The aim is the biaxial strain in the (0001) plane that brings the in-plane stress of TaN (P-62m) to -12.135 GPa, within 2.000 GPa. Calculations with PBEsol in GPAW 26.7.0 answer this. Calculations are available only at -3, -1.5, +1.5 and +3 %.

At -3 %, the first run yields -22.607 GPa. Because more stretching needs more tensile stress, a value that is too low calls for +1.5 %. This gives 10.090 GPa. From a straight line through the last two results, the target lies at about -1.6 %. We run at -1.5 %, the nearest setting available, and obtain -10.921 GPa. This lies within tolerance, so the search stops after three runs.